This search finds the biaxial strain in the (0001) plane for which the maximum zone-centre phonon frequency without LO shift of InAs (wurtzite) equals 216.0 cm⁻¹ within 1.0 cm⁻¹. Calculations: PBE, VASP 6.6.1. The available settings are -4.5, -3, -1.5 and 0 %. No other settings can be run.

First run: 0 %, giving 200.3 cm⁻¹. The first run used an end setting and gave a value that was too low. Only settings on one side remain. The next is −3 %, which gives 213.9 cm⁻¹. Right direction, but too short. We continue to −4.5 % and get 219.0 cm⁻¹. Between −4.5 % and −3 % there is no further setting to try. Their results enclose the target of 216.0 cm⁻¹, yet neither meets the tolerance. The best is −3 %, at 213.9 cm⁻¹. A linear estimate puts the target at about −3.6 %.

The following table gives every run in sequence.

```
strain (%)  max. phonon at Γ, no LO shift (cm⁻¹)
0                                          200.3
−3                                         213.9
−4.5                                       219.0
```